Screening crystals that contain germanium for a target minimum direct gap

Target: a minimum direct gap of 0.743 eV, within 0.080 eV. Candidates: 12 crystals that contain germanium. Method: PBE in GPAW, one candidate at a time. The following table gives the known volume per atom of the candidates. All values are from earlier calculations.

| candidate | volume per atom (Å³) |
|---|---|
| Ti2PdPtSiGe (Pmm2) | 17.387 |
| Ge3Te2S (P-3m1) | 24.494 |
| Ge3TeS2 (P-3m1) | 22.182 |
| Hf5GeN8 (Pm) | 15.632 |
| Ti3NiPt2Ge3 (I-4m2) | 17.003 |
| SiGe (P6_3mc) | 22.067 |
| SiGe (Cc) | 22.093 |
| SiGe3 (P3m1) | 22.964 |
| Zr2HfGeO8 (Cm) | 13.586 |
| Zr2HfGeO8 (P-4m2) | 11.221 |
| ZrSi4GeN8 (I-4) | 11.036 |
| GeSnN2 (Ima2) | 14.377 |

For crystals that contain germanium, earlier results link the two properties. Those with a larger volume per atom mostly have a smaller minimum direct gap. The next candidate is chosen on this basis.

The first candidate is SiGe3. Its minimum direct gap comes out as 0.169 eV. Too low. We pick a candidate with a smaller volume per atom, SiGe (Cc) (22.093 Å³). The result is 0.678 eV. This is the crystal the search looked for.